## A search for volume per atom among crystals of space group I4/mmm

The aim is to find, among 12 crystals of space group I4/mmm, one with a volume per atom of 26.477 Å³, give or take 0.800 Å³. Candidates are calculated one by one with PBE in the unnamed code.

The mean atomic mass of each candidate is already known and is listed below.

| candidate | mean atomic mass (u) |
|---|---|
| Sn4Se3S | 92.98 |
| Hg2Si | 143.09 |
| NiSi3 | 35.74 |
| CaB3 | 18.13 |
| La | 138.91 |
| Zn6O | 58.33 |
| CdSn2 | 116.61 |
| CuH2 | 21.85 |
| SbAs3 | 86.63 |
| Pd2Bi | 140.61 |
| NaY3 | 72.43 |
| Sr3Rh | 91.44 |

Previous results for crystals of space group I4/mmm point to a simple pattern. Where the mean atomic mass is higher, the volume per atom is mostly larger as well, and the search follows that. The search opens with La, and the result is 36.693 Å³. That is too high, so a crystal with a lower mean atomic mass is next: SbAs3, whose mean atomic mass is 86.63 u. It gives 21.926 Å³. The last two results, taken on a straight line, suggest a mean atomic mass of roughly 102.74 u. Nearest to that among the rest is Sn4Se3S (92.98 u), giving 27.161 Å³. This is the crystal we were looking for, found after three runs.